# Screening crystals of space group Cmc2_1 for a chosen shear modulus

The search covers 9 crystals of space group Cmc2_1, with a shear modulus of 137.7 GPa, within 6.0 GPa, as the aim. One candidate at a time is calculated with GFN1-xTB in tblite 0.8.0. Earlier calculations supply the mean nearest-neighbour distance of the candidates, which the table below collects.

| candidate | mean nearest-neighbour distance (Å) |
|---|---|
| B3As2N | 1.75 |
| B3AsP2 | 1.99 |
| Al2GaAs3 | 2.43 |
| Si5Sn | 2.42 |
| In3AsP2 | 2.59 |
| SiGe3Sn2 | 2.49 |
| B3PN2 | 1.66 |
| Al3AsP2 | 2.39 |
| Al3As2P | 2.38 |

The choice is guided by earlier results for crystals of space group Cmc2_1, in which the shear modulus is mostly lower where the mean nearest-neighbour distance is larger.

The first candidate is B3As2N, with a shear modulus of 175.8 GPa.

Since the result lies above the target, the next candidate should have a larger mean nearest-neighbour distance. The choice is Al3As2P (2.38 Å), giving 31.7 GPa.

A straight line through the two latest results suggests a mean nearest-neighbour distance near 1.92 Å. The remaining crystal closest to it is B3AsP2 (1.99 Å), with a result of 135.0 GPa.

This crystal matches the target, and the search ends here.